Film height of VWS4 (single layer) tuned by biaxial strain in its plane

The question was at which biaxial strain in its plane the film height of VWS4 (single layer) came to 3.083 Å, within 0.006 Å. This was answered by PBE calculations in VASP. We could run the calculations at -3, -1.5, 0, +1.5 and +3 %, and at no other settings.

The first run, at 0 %, gave 3.048 Å. Since the value was too low and one run gave no direction, the next run was placed at -1.5 %. Result: 3.080 Å. The search ended here, since the result was inside the tolerance. Total: two runs.